Among 10 crystals that contain silicon, the aim was to find one whose density is 8.3 g/cm³, give or take 0.2 g/cm³. Each candidate was calculated in turn with MACE-MPA-0, using MACE 0.3.16. Here are the candidates with their mean atomic mass, which we already know:

```
candidate       structure  mean atomic mass (u)
TiSiGe               F222                 49.53
Cs2SiSnO4           P-3m1                 59.58
MoSiSn             P3_212                 80.92
Si4SnC                 Cm                 40.51
Ti4Ni3RuSi4            Pm                 48.41
La3AgSiS7            P6_3                 64.76
Zr2TiMoSi8           Amm2                 45.91
Si22SnC                P1                 31.19
PtMoSi       half-Heusler                106.37
TiCo2RuSi8           Pmm2                 40.96
```

Past results for crystals that contain silicon show the mean atomic mass and density rising together for the most part, with a higher mean atomic mass generally meaning a higher density. That shaped the order of the search.

1. TiSiGe was calculated first and gave a density of 5.5 g/cm³.
2. Since the result is below the target, I picked MoSiSn, whose mean atomic mass is higher, at 80.92 u. It came out at 8.3 g/cm³.

So the answer is MoSiSn, at 8.3 g/cm³, found in two runs.